### Matching a wanted elastic constant C11 among crystals of space group P-4m2

To find which of 10 crystals of space group P-4m2 reaches an elastic constant C11 of 85.99 GPa, to within 10.00 GPa, the candidates go through PBEsol calculations in Quantum ESPRESSO 7.5 one at a time. Each candidate's volume per atom has been calculated before. The values are as follows.

| candidate | volume per atom (Å³) |
|---|---|
| ScGaN2 | 12.78 |
| ScAlN2 | 12.27 |
| ScAl5N6 | 11.07 |
| ScInN2 | 14.76 |
| Ga2AsN | 16.39 |
| Cd3HgS4 | 24.98 |
| Zn2TeS | 23.34 |
| AlB3N4 | 6.91 |
| InB3P4 | 14.28 |
| Si2GeSn | 24.00 |

Within crystals of space group P-4m2, earlier results link a larger volume per atom to a lower elastic constant C11 in most cases. That link steers the choice.

1. Calculated first, ScAlN2 yields an elastic constant C11 of 296.52 GPa.
2. The result lies above the target. We move to a crystal with a larger volume per atom, Ga2AsN (16.39 Å³), and get 158.29 GPa.
3. The value is above the target, so the next choice is Zn2TeS, with a larger volume per atom of 23.34 Å³, and it gives 109.11 GPa.
4. The result is too high. Aiming lower, we pick a candidate with a larger volume per atom, namely Si2GeSn with 24.00 Å³, and obtain 136.41 GPa.
5. Here the rule of thumb fails: Si2GeSn takes the result away from the target. Clearly the volume per atom is not the whole story, and the search goes on. Since the result is too high, the search turns to Cd3HgS4, whose volume per atom is larger at 24.98 Å³. Its result is 90.16 GPa.

The value lies within the tolerance, which makes this crystal the answer to the search.